In this exercise, the biaxial strain in the (001) plane is varied until the volume per atom of ZnSnAsP (I2_12_12_1) equals 24.480 Å³ within 0.040 Å³. The values are calculated with PBE using VASP. The search is restricted to the settings at which runs can be performed, namely -3, -2, -1 and 0 %.

The calculation at 0 %, our starting point, gives 24.720 Å³. Because stretching a crystal usually gives it more volume, a result that is too high tells us on which side of the current setting to look. The next run uses -1 % and yields 24.455 Å³. The result therefore meets the target within the tolerance. In total, two runs were needed.